### Ta3NbC4 (R-3m): finding the biaxial strain in the (0001) plane that gives a target mean nearest-neighbour distance

To find the biaxial strain in the (0001) plane at which Ta3NbC4 (R-3m) has a mean nearest-neighbour distance of 2.2172 Å, within 0.0020 Å, a series of PET-MAD-S 1.6 calculations was run in UPET 0.3.1. Only the settings -1.5, 0, +1.5 and +3 % were available for the runs.

A first calculation at 0 % returns 2.2289 Å.

At this point the result is too high. It is known that stretching a crystal usually moves its atoms apart. This points the search toward -1.5 %, where the value is 2.2180 Å.

With 2.2180 Å at -1.5 %, the target of 2.2172 Å is met. The search took two runs.